Here are 11 crystals that contain selenium. We want one whose shear modulus comes to 21.8 GPa, within 0.6 GPa. Candidates are calculated one after another with PBE+D3(BJ) in the unnamed code. Previous work has computed the volume per atom for each candidate. The table collects these values.

```
candidate  structure  volume per atom (Å³)
BiSbSe2S         R3m                26.317
BiAsTe2Se        R3m                28.385
Ga4Te3Se       P-3m1                28.630
CdSe          P4/nmm                24.244
Hf2Se3S         P3m1                23.616
HfTaSeS3        P3m1                20.619
TeSe3         P3_121                26.489
Hf2SeS3         P3m1                22.298
NaAsSe2         R-3m                22.398
Bi3SbSe6        R-3m                27.697
Sn3Se2S4       P-3m1                23.547
```

The choice of candidates draws on a trend seen in crystals that contain selenium. There, a larger volume per atom mostly goes with a lower shear modulus.

1. We start with Hf2SeS3. The calculation gives 27.6 GPa.
2. The result is too high. The next pick is CdSe, with a larger volume per atom of 24.244 Å³. It returns 13.9 GPa.
3. Drawing a straight line through the last two results suggests a volume per atom of about 23.122 Å³. Next is Sn3Se2S4, which comes nearest with 23.547 Å³. It returns 21.8 GPa.

It lies within the tolerance, so this is the crystal that was sought. The search took three runs.